Searching crystals of space group P-4m2 for a target Young's modulus

We look for a Young's modulus of 596.71 GPa, within 20.00 GPa, among 9 crystals of space group P-4m2. Each candidate is calculated in turn with rev-vdW-DF2 in CP2K.

For each candidate, the mean nearest-neighbour distance is already available from earlier work. The table lists them.

```
candidate  mean nearest-neighbour distance (Å)
GeC3                                    1.7322
Zn2SeS                                  2.3921
GaAlN2                                  1.9209
SiC3                                    1.6969
Si2GeSn                                 2.5049
Hg2SeS                                  2.6302
Cd2SeS                                  2.6008
SnC3                                    1.8181
GaInN2                                  2.0415
```

To choose among the candidates, we use what earlier results show for crystals of space group P-4m2: a larger mean nearest-neighbour distance mostly comes with a lower Young's modulus.

First calculated: SnC3, giving 258.48 GPa. Too low, so a smaller mean nearest-neighbour distance is wanted next. SiC3, with 1.6969 Å, gives 604.02 GPa. This crystal is the one that was looked for, so the search stops here.